The strain along [0001] under uniaxial stress at which the volume per atom of LiPtF6 (R-3) reaches 13.676 Å³ within 0.005 Å³ is sought. It is determined by MACE-MPA-0 calculations with MACE 0.3.16. Only -1, -0.5, 0, +0.5 and +1 % are supported as settings for new runs.

A first run is made at 0 %, giving 13.709 Å³. It is known that stretching a crystal usually gives it more volume. With the current value too high, -1 % was therefore chosen next, and 13.653 Å³ was obtained.

The linear estimate based on the last two runs is -0.59 %. Taking the nearest available setting, -0.5 %, yields 13.679 Å³. Since the target is reached within the tolerance, the search is complete.